For V2C (CdI2 type), the work function depends on the thickness of a film with (10-10) faces. Runs with PBEsol in ABINIT 10.8.3 are used to find where it equals 3.312 eV, within 0.002 eV. Runs are possible at 5, 7.5, 9.9 and 12.4 Å and at no other setting.

At 5 Å, the calculation yields 3.437 eV.

The opening run sat at one end of the range of settings. Its value is too high. This leaves only the settings on one side. The search continues with 7.5 Å, which yields 3.338 eV.

The last step went the right way but not far enough. The next run, further on at 9.9 Å, gives 3.316 eV.

The direction was right, but the step was too short. At 12.4 Å, further along, the value is 3.312 eV.

With this result the target is met within the tolerance. In total the search took four runs.